# Crystals of space group Pmm2: search by minimum direct gap

Among 11 crystals of space group Pmm2, one with a minimum direct gap of 2.17 eV (tolerance 0.05 eV) is wanted. Candidates are calculated singly with LDA in CP2K. Known values of formation energy from earlier calculations are collected here for all candidates.

| candidate | formation energy (eV/atom) |
|---|---|
| Al5GaAs6 | −0.469 |
| ZnCd2SnO4 | −1.241 |
| GaInAsP | −0.268 |
| Al4SbAs3 | −0.403 |
| Al4Sb3P | −0.270 |
| VInPb2O6 | −1.867 |
| Al4As3P | −0.529 |
| Ga2B2PN3 | −0.215 |
| AlGaIn2As2P2 | −0.321 |
| TiSnPb2O6 | −2.057 |
| Si7Sn | 0.060 |

Among crystals of space group Pmm2, a higher formation energy has mostly gone with a smaller minimum direct gap in earlier results. The search uses this to pick candidates. We start with Al4Sb3P. Its minimum direct gap comes out as 0.65 eV. The value falls short. TiSnPb2O6, with a lower formation energy of −2.057 eV/atom, is tried next and gives 2.15 eV. With this result, the sought crystal is found and the search is complete.